We searched for the strain along [100] under uniaxial stress at which MgV2O6 (C2/m) had a band gap of 2.554 eV, allowing a deviation of 0.006 eV. All runs used PBEsol in Quantum ESPRESSO 7.5. We restricted ourselves to -1.6, -0.8, 0, +0.8 and +1.6 %, because no calculations could be carried out at any other setting.

The first run, at −1.6 %, gave 2.588 eV. We had started at one end of the range, and the result there was already too high. Because no setting lay further out on that side, the search could only continue in the other direction. The next run used −0.8 % and returned 2.551 eV. That result fell within the tolerance of the target, and we ended the search after two runs. An interpolation between the runs put the exact value of 2.554 eV at about −0.865 %.